What strain along [100] under uniaxial stress brings the volume per atom of Fe2Ni9Pt (Cmmm) to 11.31 Å³? We accept anything within 0.01 Å³ and find it with PET-OMat-S calculations in UPET. The settings we can run are -1.6, -0.8, 0, +0.8 and +1.6 %, and those are the only ones available to us.

We begin at 0 %, which gives 11.39 Å³. The result is too high. It helps to recall that stretching a crystal usually gives it more volume. Following that, we try -0.8 %, which gives 11.35 Å³. From the last two runs, a linear estimate says about -1.60 %. We go to -1.6 %, as close as we can get, and the result is 11.31 Å³. That is within the tolerance, and the search stops after three runs.